**Finding the biaxial strain in the (0001) plane that gives Si (P6_3/mmc) the wanted volume per atom**

The task here is to find the biaxial strain in the (0001) plane at which Si (P6_3/mmc) has a volume per atom of 20.06 Å³, allowing 0.08 Å³ either way. The calculations use PBEsol in ABINIT 10.8.3. I can only run the calculation at the following settings: 0, +1.5, +3 and +4.5 %.

The first run, at +1.5 %, gives 20.51 Å³. My result is too high at this point. Since stretching a crystal usually gives it more volume, the next setting should be 0 %. It gives 20.01 Å³. With this I have reached 20.06 Å³ within the tolerance, after two runs in all. If I interpolate between the runs, the value of exactly 20.06 Å³ lies at about +0.15 %.